The goal is a mean nearest-neighbour distance of 2.396 Å for AlGa3AsP3 (Cm), give or take 0.003 Å. The question is what biaxial strain in the (010) plane gets there. We use PBEsol calculations in VASP to find out. Runs were possible at a fixed set of settings only. These were -1.5, 0, +1.5 and +3 %.

The first run is at -1.5 %. It gives 2.343 Å.

The search tries +1.5 % next and gets 2.383 Å. The reason for this choice is simple. The value was too low, and stretching a crystal usually moves its atoms apart.

A straight line through the last two runs hits the target at about +2.5 %. The nearest available setting is +3 %. It gives 2.395 Å.

That is within the tolerance, and the search ends.